Matching a volume per atom within crystals that contain platinum

This search goes through 13 crystals that contain platinum until one reaches a volume per atom of 12.461 Å³ within 0.100 Å³. Calculations use PBEsol in VASP 6.6.1, one candidate at a time. The mean atomic mass is available for each candidate beforehand:

```
candidate      structure  mean atomic mass (u)
Ga2CuPt           P4/mmm                 99.52
TiCoPtRu            Pmmm                100.74
LaY3Pt4Bi4            Cm                168.49
Co3Pd3Pt2           P4mm                110.78
Pt3Ru5             P-6m2                136.32
Fe5Co2Pd2Pt         Amm2                 80.50
Ti2Ni3PtSi2           Pm                 65.38
Ga2NiPt4Re          R-3m                145.58
Co4Ni2PtIrSi8         Cm                 60.32
PtRu2               C2/m                132.41
MnFeCo3Pt3          R-3m                109.10
ZnAlPd5Pt         P4/mmm                102.44
LiMg2Pt          Heusler                 62.66
```

For crystals that contain platinum, earlier results link a higher mean atomic mass to a larger volume per atom in most cases. This trend guides which candidate is tried next. We start with TiCoPtRu. Its volume per atom comes out as 13.154 Å³. Since the value is too high, we choose Ga2CuPt, whose mean atomic mass is lower at 99.52 u. The result is 14.103 Å³. This runs against the rule of thumb. The result for Ga2CuPt lies further from the target, so the mean atomic mass does not tell the whole story. Since the value is too high, we choose Fe5Co2Pd2Pt, whose mean atomic mass is lower at 80.50 u. The result is 12.505 Å³. The search ends with Fe5Co2Pd2Pt, at 12.505 Å³ against a target of 12.461 Å³, after three runs.